### Which of the crystals that contain lutetium comes closest to the wanted band gap

Which of 11 crystals that contain lutetium has a band gap of 4.229 eV, within 0.200 eV? The band gap is calculated with PBE in the unnamed code, one candidate at a time.

Listed below is the mean atomic mass, already available, for each candidate.

```
candidate,structure,mean atomic mass (u)
LuTaO4,C2/c,70.0
LuZrAuPt3,Cm,174.7
CsLuAg8Sb4,C2/m,118.4
Lu3ZrS4,Pm-3m,93.0
NaLuSe2,R-3m,89.0
Lu2TaPO8,Cm,57.5
LuAgSeS,I4_1md,98.5
Lu2Ge2O5,P-3m1,63.9
Lu3InS4,Pm-3m,96.0
RbLuSO,R3m,77.1
LuSc3Al2Ga2O12,R3,34.8
```

Among crystals that contain lutetium, a higher mean atomic mass has mostly gone with a smaller band gap in earlier results. The choice of candidates follows this.

For the first candidate, Lu2TaPO8, the calculated band gap is 2.920 eV. The result falls short of the target. The next candidate should have a lower mean atomic mass, and LuSc3Al2Ga2O12, at 34.8 u, is chosen. It yields 4.308 eV. This crystal fulfils the condition. The search ends after two runs.